Problem: find one of 11 crystals of space group P3m1 with a density of states near the Fermi level of 0.419 states/eV per atom, allowing 0.010 states/eV per atom. Calculations use PBE in CP2K, one candidate at a time. These calculations start from structures relaxed with rVV10. Each candidate's mean atomic mass, known in advance, is given below.

```
candidate,mean atomic mass (u)
GePbSe3,103.3
ReWTe2Se2,130.5
Re2TeS3,99.4
Ti2VSe2S4,48.1
Al2InBi3,132.6
MoSnSe3S,80.6
TaSi3Ge2C2,54.3
ZrSi3Ge2C2,43.1
Si3Ge2SnC2,46.5
Ti2MnSe2S4,48.5
Ti2NbSe2S4,52.8
```

Among crystals of space group P3m1, a higher mean atomic mass mostly goes with a higher density of states near the Fermi level, according to earlier results. The search uses this rule. For TaSi3Ge2C2, the first candidate, the calculation gives 0.367 states/eV per atom. The result is below target, so a higher mean atomic mass is called for. MoSnSe3S has 80.6 u and comes out at 0.383 states/eV per atom. This is too low, so a crystal with a higher mean atomic mass is tried next: GePbSe3, whose mean atomic mass is 103.3 u. It gives 0.419 states/eV per atom. The condition is satisfied, and the search is complete after three runs.